The band gap of crystals that contain arsenic: locating a match

The task: find, among 12 crystals that contain arsenic, a crystal whose band gap equals 0.65 eV to within 0.07 eV. r2SCAN calculations in GPAW 26.7.0 handle one candidate at a time.

From earlier calculations we already know the mean nearest-neighbour distance of every candidate. The table collects these values.

| candidate | structure | mean nearest-neighbour distance (Å) |
|---|---|---|
| CsZnAs3O6 | R3 | 1.90 |
| AlInAs2 | R3m | 2.50 |
| NaBeAs | P6_3/mmc | 2.52 |
| Al3In2As4P | Cm | 2.46 |
| In4SbAsP2 | P-42m | 2.62 |
| GaIn5Sb3As3 | Cm | 2.64 |
| GaAlAs2 | P-4m2 | 2.46 |
| As2O3 | P-3m1 | 2.09 |
| AlIn2As3 | P3m1 | 2.54 |
| BaNi2As2 | I4/mmm | 2.56 |
| Ga3AsP2 | P3m1 | 2.38 |
| CsHg4As3 | P4/mmm | 2.91 |

Earlier results on crystals that contain arsenic guide the search. In that group, crystals whose mean nearest-neighbour distance is larger mostly have a smaller band gap.

The search begins with GaAlAs2 and obtains 1.47 eV.

Too high, so we turn to a larger mean nearest-neighbour distance and pick GaIn5Sb3As3 (2.64 Å). The result is 0.00 eV.

A straight line through the last two results places the target at a mean nearest-neighbour distance of about 2.56 Å. Among the remaining candidates, BaNi2As2 comes nearest, with 2.56 Å, and gives 0.00 eV.

Too low, so we turn to a smaller mean nearest-neighbour distance and pick NaBeAs (2.52 Å). The result is 1.67 eV.

The result exceeds the target. Next comes AlIn2As3, whose mean nearest-neighbour distance is larger at 2.54 Å, and it yields 0.70 eV.

That matches the target 0.65 eV within the tolerance, and the search stops at this crystal after five runs.